Calculations with PBEsol (VASP 6.6.1) were used to establish which biaxial strain in the (100) plane brings the mean nearest-neighbour distance of Si5GeN8 (Pm) to 1.7257 Å, with a tolerance of 0.0008 Å. Only the settings -2.4, -1.6, -0.8 and 0 % were accessible in the calculations.

Starting at 0 %, the calculation yields 1.7419 Å. It is known that stretching a crystal usually moves its atoms apart. With the current value too high, -1.6 % is chosen next and yields 1.7313 Å. A straight line through the last two runs reaches the target at about -2.45 %. The nearest available setting is -2.4 %, which gives 1.7255 Å. That is close enough to 1.7257 Å, and the search concludes after three runs.